This section traces a search for the biaxial strain in the (010) plane at which the in-plane stress of ScNbO4 (Cmmm) equals 5.1 GPa, within 1.0 GPa, based on MACE-MPA-0 calculations performed in MACE 0.3.16. It should be kept in mind that the calculations were restricted to -2.4, -1.2, +1.2 and +2.4 %.

At -2.4 %, the initial run returns -13.8 GPa.

The current value is too low, and the physics offers a clear guide here: more stretching needs more tensile stress. Following this, the search turns to -1.2 %, where the value is -6.5 GPa.

A straight line through the last two runs reaches the target at about +0.7 %. The nearest available setting is +1.2 %, which gives 5.7 GPa.

The value falls within the tolerance, and the search stops here, having used three runs.